Using FLEUR MaX-R8.1 at the LDA (VWN) level, I search 10 crystals that contain phosphorus for a minimum direct gap of 1.448 eV, with a tolerance of 0.040 eV, calculating one candidate at a time. Before these calculations, I relaxed the crystal structures with a different method, PBEsol. The mean atomic mass is already known for every candidate and is listed below.

| candidate | mean atomic mass (u) |
|---|---|
| Al2InP3 (P3m1) | 43.62 |
| Al2InAs2P (P3m1) | 58.27 |
| Al2SbP (R3m) | 51.67 |
| CaZn2P2 (P-3m1) | 46.56 |
| Al2AsP (R3m) | 39.96 |
| LiBeP (P4/nmm) | 15.64 |
| AlGa2P3 (P3m1) | 43.23 |
| GaAlP2 (P-4m2) | 39.66 |
| GaP (R-3m) | 50.35 |
| Al3GaAs2P2 (Pm) | 45.31 |

For crystals that contain phosphorus, earlier results indicate that the minimum direct gap is mostly smaller where the mean atomic mass is higher. This guides my choice. For the first candidate, Al2SbP, the calculation gives 0.312 eV. The value lies below the target, so I select LiBeP, with a lower mean atomic mass of 15.64 u. I find 1.543 eV. The value lies above the target, so I select GaAlP2, with a higher mean atomic mass of 39.66 u. I find 1.440 eV. The value agrees with 1.448 eV within the tolerance, so this crystal is the answer to the search.